The aim is to set the strain along [001] under uniaxial stress so that TiAl (P4/mmm) reaches a uniaxial stress of -1.50 GPa, to within 0.10 GPa. Calculations with r2SCAN in VASP are used for this. Calculations can be run at -1, -0.5, +0.5 and +1 %, and at no other setting.

The first run is at -0.5 %. It gives -0.76 GPa. The current value is too high. It is known that more stretching needs more tensile stress. This points towards -1 %, which gives -1.51 GPa.

This is within the tolerance, so the search ends. To hit -1.50 GPa exactly, one would need about -0.993 %, by interpolation between the runs.